# Finding the share of Fe replaced by Co at which Fe (fcc) reaches a target distance to the site's neighbours

The aim is to find the share of Fe replaced by Co at which Fe (fcc) has a distance to the site's neighbours of 2.5790 Å, within 0.0007 Å. Each run is an r2SCAN calculation in the unnamed code. No settings other than 0, 3.7, 6.25 and 12.5 % can be run.

The first run, at 3.7 %, gives 2.5730 Å. Since one run cannot show the direction, and the value is below the target, the next run is at 12.5 %. It yields 2.5647 Å. That moved away from the target. The next run is on the other side, at 0 %, and gives 2.5791 Å. This matches the target within tolerance. Three runs in total.